Tuning the maximum zone-centre phonon frequency without LO shift of Y2BiO2 (I4/mmm) by biaxial strain in the (001) plane

We search for the biaxial strain in the (001) plane that brings the maximum zone-centre phonon frequency without LO shift of Y2BiO2 (I4/mmm) to 545 cm⁻¹. The tolerance is 2 cm⁻¹. All runs use PBEsol in the unnamed plane-wave code. The settings available for runs are -0.75, 0, +0.75 and +1.5 %, and no others.

A run at 0 % comes first. It gives 535 cm⁻¹.
The value is below the target. The direction is not yet known, so a second run follows at +1.5 %. It gives 515 cm⁻¹.
A straight line through the two latest points suggests -0.75 %. Running at -0.75 %, as close as the settings allow, gives 545 cm⁻¹.
The target of 545 cm⁻¹ is reached at -0.75 %, where the value is 545 cm⁻¹.

The table below lists all runs in the order they were made.

| strain (%) | max. phonon at Γ, no LO shift (cm⁻¹) |
|---|---|
| 0 | 535 |
| 1.5 | 515 |
| -0.75 | 545 |